The volume per atom of KBiF6 (P4_2/mcm) is to be brought to 16.44 Å³, within 0.20 Å³, by adjusting the pressure. Each setting is calculated with PBEsol using VASP. Calculations are available only at the following settings: 0, 2, 4 and 8 GPa.

A first calculation at 8 GPa gives 14.42 Å³.

It is known that pressure lowers the volume per atom. With the current value too low, the next run therefore uses 2 GPa and returns 16.44 Å³.

That is close enough to 16.44 Å³, and no further runs are made. In total two runs were needed.